Calculations with SCAN in GPAW were run one candidate at a time to find which of 12 crystals that contain phosphorus had a band gap of 0.864 eV, within 0.040 eV. Before these calculations, the structures were relaxed with r2SCAN. For all candidates, the mean atomic mass was available in advance, as listed in the following table.

```
candidate	mean atomic mass (u)
SrSbP (P4/nmm)	80
In6AsP5 (C222)	77
Ga4SbAsP2 (P-42m)	67
Al2InAs2P (Imm2)	58
Al4Sb3P (Pmm2)	63
Ga3As2P (Imm2)	65
GaP (P4_2/mnm)	50
GaInP2 (R3m)	62
Ga3InP4 (P3m1)	56
Al3AsP2 (I-4m2)	36
In5AsP4 (Cm)	77
In3AsP2 (I-4m2)	80
```

Among crystals that contain phosphorus, earlier results indicated that the band gap was mostly smaller where the mean atomic mass was higher. The search was guided by this.

The first candidate was GaP, whose band gap came out at 1.413 eV. That was too high, so a crystal with a higher mean atomic mass came next: Al4Sb3P, whose mean atomic mass was 63 u. It gave 0.884 eV. This crystal met the requirement, and no further candidates were checked.